This search looks for the strain along [0001] under uniaxial stress at which the uniaxial stress of WMoTe4 (P-3m1) comes to -0.5 GPa, within 0.1 GPa, using rev-vdW-DF2 in VASP. The search is limited to the settings -2, -1, +1 and +2 %.

At +2 %, the first calculation yields 0.8 GPa. The value so far is too high. Since more stretching needs more tensile stress, the search moves to -1 %, which gives -0.5 GPa. The result matches the target of -0.5 GPa within the tolerance, and the search stops after two runs.